I wanted to find the biaxial strain in the (100) plane at which Te4Se5 (P1) had a density of 5.96 g/cm³, to within 0.01 g/cm³, and ran PBEsol calculations in VASP 6.6.1 to find it. The calculations could only be run at -1.5, -0.75, 0, +0.75 and +1.5 %.

Starting at 0 %, I got 6.06 g/cm³.

Since stretching a crystal usually lowers its density and the current value was too high, the next run went to +1.5 %. That run gave 5.96 g/cm³.

That matched the target of 5.96 g/cm³ within the tolerance, so I stopped.